## Selection of a crystal from crystals that contain copper by its maximum zone-centre phonon frequency without LO shift

The question is which of 13 crystals that contain copper has a maximum zone-centre phonon frequency without LO shift of 603 cm⁻¹, within 20 cm⁻¹. The maximum zone-centre phonon frequency without LO shift is calculated with PET-OMat-S in UPET 0.3.1, one candidate at a time.

The following table gives each candidate with its mean atomic mass, known beforehand.

| candidate | structure | mean atomic mass (u) |
|---|---|---|
| Co9CuAg2 | Pm | 67 |
| Cu4Pt | R-3m | 90 |
| Al6Ni4CuPt | Pm | 55 |
| NiCuRh2F12 | P-1 | 35 |
| MgCuMo2O8 | P2 | 34 |
| Mg2AlCuS4 | I-42m | 33 |
| ScCuSe2 | I-42d | 67 |
| CuIrWMo | Pmm2 | 134 |
| CuMoN2 | P6_3/mmc | 47 |
| Al4CuAg | Cmmm | 47 |
| CoNiCu2 | I-4m2 | 61 |
| GaInCu2O4 | P-3m1 | 47 |
| Al5Cu4Ag | C2/m | 50 |

Earlier results for crystals that contain copper show a trend. Those with a higher mean atomic mass mostly have a lower maximum zone-centre phonon frequency without LO shift. This guides the choice of candidates.

The first candidate is MgCuMo2O8. Its maximum zone-centre phonon frequency without LO shift comes out as 795 cm⁻¹. Since the value is too high, CoNiCu2 follows. Its mean atomic mass of 61 u is higher. The calculation gives 271 cm⁻¹. Since the value is too low, NiCuRh2F12 follows. Its mean atomic mass of 35 u is lower. The calculation gives 611 cm⁻¹. This crystal is the one sought. The search ends after three runs.